**Which biaxial strain in the (11-20) plane gives Si2GeC3 (P6_3mc) the density I want**

I wanted the biaxial strain in the (11-20) plane at which Si2GeC3 (P6_3mc) has a density of 4.29 g/cm³, to within 0.01 g/cm³. To find it, I ran PBE in VASP. The only settings available for runs are -2.4, -1.6, -0.8 and 0 %.

First run: 0 %, result 4.13 g/cm³. The result so far is too low. Since stretching a crystal usually lowers its density, I moved to −1.6 %, which gives 4.24 g/cm³. A straight line through the last two runs reaches the target at about −2.33 %. The nearest setting available is −2.4 %, which gives 4.29 g/cm³. That is close enough to 4.29 g/cm³, so I ended the search here.